## Number of layers as a control on the band gap of GaInSeS (R3m)

Which number of layers gives GaInSeS (R3m) a band gap of 2.6 eV, within 0.1 eV? We answer this with PBE0@PBE calculations in GPAW 26.7.0. The structures come from an earlier relaxation with PBE+D3(BJ). We treat the settings as a discrete list: 1, 2, 3 and 4 layers. A run at any value outside this list is not possible.

We begin at 3 layers, which gives 2.2 eV. The value lies below the target. A single run gives no direction, so we add a second run at 1 layer, which gives 3.4 eV. We now know the target falls between 1 layer and 3 layers. At 2 layers we obtain 2.6 eV. This hits the target. The answer is 2 layers, with 2.6 eV.